For Rb2Se (antifluorite), we look for the share of Se replaced by S at which the volume per atom equals 43.5 Å³ within a tolerance of 0.2 Å³. The answer is found by running PBE calculations in Quantum ESPRESSO 7.5 at several settings. Because runs are possible only at 0, 25, 50, 75 and 100 %, any setting outside this list lies beyond what the data set can address.

Starting at 50 %, the value obtained is 42.2 Å³.

This is too low, and a single run does not show which way to move, so a second run is made at 0 %, which gives 44.5 Å³.

From a straight line through the previous two points, the target should lie at about 22 %. The run at 25 %, the closest setting available, returns 43.4 Å³.

This is within the tolerance of the target, so the search ended here after three runs.